Among 10 crystals of space group Pm, we look for one whose effective electron mass comes to 0.495 mₑ within 0.010 mₑ, calculating the effective electron mass with HSE06 in VASP 6.6.1 for one candidate after another. For each of the candidates, the band gap has been determined in previous calculations. The values are as follows.

```
candidate    band gap (eV)
Si5SnN8               4.65
Cu3AgSb4S8            1.62
SiGe5N8               4.23
ZnCd3Te2SeS           0.82
MgZnCd2Te4            1.94
Ba4ClF7               7.48
CuAg3Sb4S8            1.76
Si3Sn3N8              3.03
GePbTe2               0.92
SiSn5N8               1.89
```

In earlier results for crystals of space group Pm, the band gap and the effective electron mass have mostly risen together, so that a larger band gap points to a larger effective electron mass. This serves as a guide for the search.

The first candidate is MgZnCd2Te4, whose effective electron mass comes out as 0.127 mₑ.

As the last result is too low, we move to Ba4ClF7, whose band gap is larger at 7.48 eV, and obtain 0.501 mₑ.

That agrees with 0.495 mₑ within the tolerance, so this crystal is the one we were looking for.